### Determination of the strain along [100] under uniaxial stress required for a target volume per atom in HfCd2Cu4SnS8 (Amm2)

The aim was to identify the strain along [100] under uniaxial stress at which HfCd2Cu4SnS8 (Amm2) has a volume per atom of 20.52 Å³, within 0.01 Å³. To this end, PBEsol calculations were carried out with VASP. The search is limited to the values -1.6, -0.8, 0, +0.8 and +1.6 %, at which calculations can be performed.

At 0 %, a value of 20.62 Å³ was obtained. The value obtained so far was too high. Since stretching a crystal usually gives it more volume, the search moved to -0.8 %, which gave 20.57 Å³. Linear estimation from the last two runs gives approximately -1.60 %. The calculation was therefore performed at -1.6 %, the nearest setting available, and gave 20.52 Å³. The target of 20.52 Å³ is thus met within the tolerance, and the search was concluded after three runs.